This search seeks the biaxial strain in the (0001) plane at which the band gap of WMoSe2S2 (P3m1) equals 0.74 eV within 0.02 eV, computed with GFN1-xTB in tblite. Calculations are available only at -0.75, 0, +0.75 and +1.5 %.

The run at 0 % returns 0.99 eV. Too high, but the trend is not yet known. A second run at -0.75 % yields 1.13 eV.

The linear estimate is about +1.34 %. Its nearest available setting, +1.5 %, returns 0.74 eV. This is within tolerance, and the search ends.